# Which of the crystals that contain gallium has the wanted band gap

We look for a crystal with a band gap of 1.958 eV within 0.100 eV among 11 crystals that contain gallium. Each candidate gets its own MS2 calculation in GPAW 26.7.0. The structures come from a prior relaxation with PBEsol.

For each candidate, the mean atomic mass is already known:

```
candidate           mean atomic mass (u)
GaIn2SbP2 (P3m1)                   80.51
GaIn3As2P2 (Cm)                    78.25
Ga2BAs3 (P3m1)                     62.50
GaInP2 (Pmn2_1)                    61.62
Ga3AsP2 (I-4m2)                    57.67
LuAlGa2O6 (Cm)                     43.74
AlGa2As3 (Cm)                      65.20
SrCaTaGaO6 (I-4)                   47.44
Ga3AlAs4 (I-42m)                   66.98
Ga3SbAsP (P3m1)                    72.80
Ga3InTl2P6 (P-4m2)                 76.55
```

Among crystals that contain gallium, a higher mean atomic mass mostly goes with a smaller band gap, according to earlier results. This guides our choice of candidates. We start with GaInP2, which gives 1.557 eV. The value lies below the target, so the next candidate has a lower mean atomic mass: Ga3AsP2 at 57.67 u, giving 1.712 eV. A linear estimate from the last two results suggests a mean atomic mass of roughly 51.40 u. The closest remaining candidate is SrCaTaGaO6 (47.44 u), which yields 4.533 eV. The results so far and the search rule put the mean atomic mass of the wanted crystal between 47.44 u and 57.67 u. No untried candidate falls in that range, so the search ends without a match. The closest result belongs to Ga3AsP2, with 1.712 eV.